This search runs through 14 crystals that contain indium, one SevenNet-l3i5 calculation in SevenNet 0.13.0 at a time, until a transverse speed of sound of 1.63 km/s, within 0.09 km/s, turns up.

From earlier calculations, the volume per atom of each candidate is known. The values are as follows.

```
candidate     structure  volume per atom (Å³)
AlGa3In2Sb6          Cm                32.166
Na2AlIn           F-43m                23.556
Ga4In4SbAs6P         Pm                27.085
AlGa2InS6            Cm                22.380
Al2GaInCu4O8       C2/m                11.459
Ga3In2Sb5            C2                32.300
AlIn3O6              Cm                12.789
Al3Ga2In2P7       I-4m2                22.371
YAlIn2O6             R3                12.205
InPtRuSb             Cm                19.646
In3SbP2           I-4m2                29.666
InAlN2            P-4m2                13.097
YSc2In2N5          Cmcm                12.863
Al2In3As3P2          Cm                25.910
```

In earlier results for crystals that contain indium, candidates whose volume per atom is larger mostly have a transverse speed of sound that is lower. This guides which one the search tries. The search starts with AlGa3In2Sb6. Its transverse speed of sound is 1.75 km/s. Too high. We turn to Ga3In2Sb5, whose volume per atom is larger at 32.300 Å³, and obtain 1.71 km/s. That matches the target of 1.63 km/s, and the search ends after two runs.